### Ca2AuBrO2 (R-3m): biaxial strain in the (0001) plane required for a target minimum direct gap

For Ca2AuBrO2 (R-3m), the aim is a minimum direct gap of 4.018 eV, within 0.008 eV, by adjusting the biaxial strain in the (0001) plane. Each run is calculated with HSE06 in the unnamed code. Calculations are available only at -4.5, -3, -1.5 and 0 %.

Starting at 0 %, the result is 4.072 eV. The first run, at the extreme end of the available settings, gives a value above the target, so only the settings on one side remain. The next is -3 %, which gives 3.967 eV.

A straight line through the last two runs reaches the target at about -1.5 %. The nearest available setting, -1.5 %, gives 4.023 eV. This is close enough to the target, and three runs suffice.